# Searching among crystals that contain nickel for a target volume per atom

This section seeks, among 13 crystals that contain nickel, one whose volume per atom is 10.660 Å³ within 0.100 Å³. Each candidate is calculated in turn with PBEsol in the unnamed code. The mean atomic mass is already known for every candidate and is listed below.

| candidate | mean atomic mass (u) |
|---|---|
| Ni2Pd2SiGe (P4mm) | 72 |
| Fe2NiRu (P4/mmm) | 68 |
| Ni6PdPt (Pmm2) | 82 |
| Fe2Ni (Immm) | 57 |
| NiCuO4 (Imma) | 31 |
| FeNiSi (Cmcm) | 48 |
| Mn3FeNiPd3 (Imm2) | 75 |
| NiCuO2 (I4_122) | 39 |
| CoNiSn2 (Pmma) | 89 |
| TiAlNiRu (P4mm) | 59 |
| BaNiF6 (R-3m) | 39 |
| CoNi2Pd2 (R3m) | 78 |
| Ni3Au2 (R-3m) | 114 |

As earlier results for crystals that contain nickel show, those with a higher mean atomic mass tend to have a larger volume per atom, which serves as a guide in choosing candidates.

With CoNiSn2 as the first candidate, the result is 16.656 Å³. Since the value is too high, a crystal with a lower mean atomic mass is chosen next. This is NiCuO4, with 31 u, and it gives 10.611 Å³. Here the tolerance is met, and this crystal is the one that was looked for.